# Among crystals of space group Pmm2, a crystal with the right formation energy

This search aims to find which of 10 crystals of space group Pmm2 reaches a formation energy of -0.7879 eV/atom, to within 0.1000 eV/atom. The calculations use PBEsol in VASP, one crystal after another. What is known beforehand is the mean atomic mass of each crystal, listed in the table below.

| candidate | mean atomic mass (u) |
|---|---|
| Al8As7P | 48 |
| Ni3CuAg2Sn2 | 87 |
| AlGaCu6 | 60 |
| AlIn5Sb2As4 | 95 |
| Ge2SnAs | 85 |
| TiV2WSi4 | 56 |
| Y2HSe2I | 77 |
| In3Ag5Sb4 | 114 |
| ZrHf3O8 | 63 |
| ZrTiGe2O8 | 34 |

Past results for crystals of space group Pmm2 suggest that a higher mean atomic mass mostly comes with a higher formation energy. The search leans on that tendency when picking candidates.

The search starts with In3Ag5Sb4, which gives 0.0693 eV/atom. The value lies above the target. A lower mean atomic mass is needed, and AlIn5Sb2As4, with 95 u, gives -0.1671 eV/atom. A straight line through the last two results puts the target at a mean atomic mass of about 45 u. Of the crystals left, Al8As7P comes closest with 48 u, and it gives -0.4482 eV/atom. Being too high, the result points towards a lower mean atomic mass, so ZrTiGe2O8 is tried next. Its mean atomic mass is 34 u, and it yields -2.3585 eV/atom. After four runs, the search ends without a match. Judging by the results gathered so far and the rule that steered the search, the crystal we are looking for should have its mean atomic mass somewhere between 34 u and 48 u, yet none of the candidates still untried falls in that window. The nearest result came from Al8As7P, at -0.4482 eV/atom.